For CdO (rock salt), the share of Cd replaced by Ca is adjusted until the Young's modulus comes to 164 GPa, within 3 GPa. The Young's modulus is calculated with PBEsol in VASP 6.6.1. Runs are available only at 0, 25, 50, 75 and 100 %.

At 25 %, the first run gives 154 GPa. The value falls short of the target. With only one run the direction is unclear. At 75 %, the second run gives 183 GPa. The last two runs, joined by a straight line, point to about 42 %. The next run is at 50 %, the nearest setting. It gives 170 GPa. The settings 25 % and 50 % are neighbours. The target of 164 GPa lies between their results. Neither result is within the tolerance. The closer one is 50 %, with 170 GPa. A straight line between the two results reaches the target at about 41 %.